The question was which of 9 crystals of space group Cmc2_1 had a minimum direct gap of 1.2 eV, within 0.2 eV. The minimum direct gap was calculated for one candidate at a time with HSE06 in the unnamed plane-wave code.

Below, each candidate is listed with its volume per atom, taken from earlier calculations.

```
candidate  volume per atom (Å³)
Ag2SnSeS2                  25.9
Sr2MgSb2                   34.2
LaTaO4                     13.7
BaMgF4                     14.8
Cu2SiS3                    17.9
TaZn2N3                    12.7
ScTaO4                     12.7
Ga3PN2                     13.9
YTaO4                      13.2
```

The search was guided by a trend seen earlier for crystals of space group Cmc2_1: where the volume per atom was larger, the minimum direct gap was mostly smaller.

The calculation for LaTaO4, the starting candidate, gave 5.2 eV. The value lay above the target, so Cu2SiS3, with a larger volume per atom (17.9 Å³), followed. It gave 2.7 eV. To bring the value down, Ag2SnSeS2 was calculated next, its volume per atom being 25.9 Å³ and thus larger. The result was 1.1 eV. With this result the crystal sought was found, and no further candidates were calculated.